At which biaxial strain in the (0001) plane does the density of Zn2GeSnO6 (R3) reach 6.202 g/cm³, within 0.010 g/cm³? We answer this with SevenNet-0 calculations in SevenNet. The setting must come from the list 0, +1, +2 and +3 %, as these are the only values at which a run is possible.

A first calculation at 0 % returns 6.412 g/cm³.

The value so far is too high. Since stretching a crystal usually lowers its density, the next run moves to +1 %, which gives 6.343 g/cm³.

A straight line through the last two runs reaches the target at about +3.0 %. The nearest available setting is +3 %, and it gives 6.207 g/cm³.

The value falls within the tolerance, which concludes the search.